At what share of Ge replaced by Si does Ge5SnN8 (Pm) reach a lattice parameter a of 7.836 Å, within 0.006 Å? To find out, I run calculations with PET-OMat-S+D3(BJ) in UPET. The setup allows runs at 0, 40, 60, 80 and 100 %, with no settings in between or beyond these.

At 0 % the result is 8.113 Å.

The value from the first run, taken at an end of the range, was too high. The settings left to try all lie on the same side of it. Of these, 60 % is next, with a result of 7.832 Å. The target of 7.836 Å is now met within the tolerance, so the search ends after two runs.